## Screening crystals that contain cobalt for their quasiparticle mass enhancement

Among 12 crystals that contain cobalt, which one has a quasiparticle mass enhancement of 1.099 to within 0.020? We calculate the quasiparticle mass enhancement with PBEsol+DMFT in w2dynamics, taking one candidate at a time. Before these calculations, the structures were relaxed with a different method, r2SCAN. The calculations assume a paramagnet at 600 K.

For each candidate, the maximum lasting d-shell moment is already known from earlier calculations, and we list it below.

```
candidate    structure  max. lasting moment of a d shell (μB)
VCo3        Cu3Au type                                  0.215
LuGa5Co         P4/mmm                                  0.069
CoGe2         fluorite                                  0.071
Co2Si3Ge         Pn-3m                                  0.010
VCo2Si2         I4/mmm                                  0.744
Al4Co2RhRu      I4/mmm                                  0.138
TaCo2Si2        I4/mmm                                  0.097
Co3IrSi3Ge          R3                                  0.099
Ti2CoRuSb2         R3m                                  0.226
Co2CuPtO4         P2/m                                  0.221
CrCo10W             Cm                                  0.569
ZrCoBC          P4/nmm                                  0.131
```

Among crystals that contain cobalt, a larger maximum lasting d-shell moment mostly goes with a larger quasiparticle mass enhancement, as earlier results show. This tells us which candidates to try first.

1. The search opens with Co3IrSi3Ge, which gives 1.284.
2. Too high. Following the rule of thumb, we move to a smaller maximum lasting d-shell moment and calculate Co2Si3Ge (0.010 μB), which gives 1.110.

This value lies within the tolerance of the target, so this crystal is the one we were looking for.